# Which of the crystals of space group Cmmm has the wanted mean nearest-neighbour distance

You want to know which of 14 crystals of space group Cmmm comes to a mean nearest-neighbour distance of 2.575 Å, give or take 0.030 Å. I work through them one at a time with PBE+D3(BJ) in VASP.

The mean atomic mass is known for all candidates, as listed below.

| candidate | mean atomic mass (u) |
|---|---|
| GeSnO4 | 42.56 |
| LiScBr4 | 61.92 |
| TiSiN2F2 | 23.66 |
| LiInBr4 | 73.56 |
| TiSnF8 | 31.86 |
| GaCuF4 | 34.88 |
| TaSbCl8 | 58.63 |
| HfCl2F2 | 57.48 |
| LiGaBr4 | 66.05 |
| SiCO4 | 17.35 |
| NbSbI4Cl4 | 86.41 |
| TaAsF8 | 40.79 |
| SiGeN2F2 | 27.79 |
| CaCdH2F2 | 32.08 |

The choice follows a trend from earlier results for crystals of space group Cmmm: a higher mean atomic mass mostly comes with a larger mean nearest-neighbour distance.

First comes GaCuF4. Its mean nearest-neighbour distance is 1.971 Å. That is too low, so I take a crystal with a higher mean atomic mass next: LiInBr4, whose mean atomic mass is 73.56 u. It gives 2.665 Å. The linear estimate from the last two results points to a mean atomic mass of about 68.54 u. LiGaBr4 is nearest among those left, with 66.05 u, and comes out at 2.547 Å. That is within the tolerance, so this is the crystal the search was for.